Among 12 crystals with the rock-salt structure, one with a lattice parameter a of 6.340 Å is sought. The tolerance is 0.090 Å. Calculations run one by one with VASP 6.6.1 and revTPSS.

The table gives the known mean atomic mass for every candidate.

```
candidate  mean atomic mass (u)
SnSb                        120
SiC                          20
ZnO                          41
NaI                          75
LaAs                        107
BaS                          85
RbBr                         83
AgCl                         72
LaP                          85
InSb                        118
YBi                         149
SrO                          52
```

For crystals with the rock-salt structure, the mean atomic mass and the lattice parameter a tend to rise together. A higher mean atomic mass usually means a larger lattice parameter a. The search uses this pattern.

1. The search starts with LaAs. The result is 6.159 Å.
2. The value is too low. The search moves to a higher mean atomic mass. For SnSb, with 120 u, the result is 6.094 Å.
3. The calculation for SnSb did not bring the target closer. Clearly the mean atomic mass does not decide alone. The search continues. A result that is too low calls for a higher mean atomic mass. The candidate YBi has 149 u. It yields 6.281 Å.

The crystal matches the target within the tolerance. No further candidates are needed.